## Locating the biaxial strain in the (001) plane that yields a desired strain normal to the plane for ZnSe (zinc blende)

At which biaxial strain in the (001) plane does the strain normal to the plane of ZnSe (zinc blende) reach -1.4 %, within 0.2 %? We answer this with Stillinger-Weber calculations in LAMMPS. Calculations are available only at -1.5, -0.75, +0.75 and +1.5 %.

The first run, at -1.5 %, gives 1.6 %. -0.75 % is chosen next because the value is too high and a crystal that is stretched in a plane usually gets thinner across it. This run gives 0.8 %. From a straight line through the last two runs, the target lies near +1.31 %. Running at the nearest setting, +1.5 %, yields -1.5 %. No further adjustment is required, as this result meets the tolerance.